## Selection among crystals of the Cu3Au type that contain palladium by Young's modulus

The task is to find, among 16 crystals of the Cu3Au type that contain palladium, one with a Young's modulus of 171 GPa ± 10 GPa. The candidates are calculated one after another with PBEsol in VASP. For each candidate, the table lists the formation energy obtained in earlier calculations.

```
candidate  formation energy (eV/atom)
Pd3Rh                           0.079
CuPd3                          -0.063
MgPd3                          -0.456
Pd3Pb                          -0.299
Pd3Ru                           0.203
Cu3Pd                          -0.096
LaPd3                          -0.787
Pd3Ir                           0.133
PdIr3                           0.176
Co3Pd                           0.077
PdRu3                           0.230
CoPd3                           0.061
PdPt3                          -0.026
Pd3Pt                          -0.022
PdRh3                           0.097
TiPd3                          -0.673
```

The choice is guided by a trend seen in earlier results for crystals of the Cu3Au type that contain palladium: where the formation energy is higher, the Young's modulus is mostly higher.

First, Cu3Pd is calculated, with a Young's modulus of 157 GPa. Since the value falls short of the target, we turn to a crystal with a higher formation energy, CuPd3 (-0.063 eV/atom). Its result is 166 GPa. The search ends here after two runs: this crystal meets the target.